Among 13 crystals with the half-Heusler structure, one with a formation energy of -0.6475 eV/atom, within 0.0500 eV/atom, was to be found. Candidates were calculated one at a time with MACE-MPA-0 in MACE.

Listed below is the volume per atom of each candidate, taken from earlier calculations.

| candidate | volume per atom (Å³) |
|---|---|
| NiCuPt | 14.96 |
| LiAlGe | 17.95 |
| NiIrSi | 14.32 |
| NiReGe | 14.99 |
| KAgO | 19.41 |
| ScNiAs | 16.43 |
| LiTbSi | 20.45 |
| LuAlAu | 23.15 |
| PdGeAs | 18.89 |
| NiReAs | 15.15 |
| ScNiSb | 19.00 |
| TiRuSb | 19.21 |
| AuSiAs | 20.16 |

The candidates were chosen with the help of earlier results for crystals with the half-Heusler structure, in which a larger volume per atom mostly goes together with a lower formation energy.

1. First, KAgO was calculated, with a result of -0.4448 eV/atom.
2. Too high a result was obtained, and the next candidate, LiTbSi, was picked for its larger volume per atom of 20.45 Å³. Its result is -0.3178 eV/atom.
3. For LiTbSi, the result went the wrong way, which shows that the volume per atom does not decide everything. The search was continued from there. To bring the result down, LuAlAu was taken next, as its volume per atom of 23.15 Å³ is larger. It gave -0.6228 eV/atom.

With this value the target of -0.6475 eV/atom is reached within the tolerance, and this crystal was taken as the answer after three runs.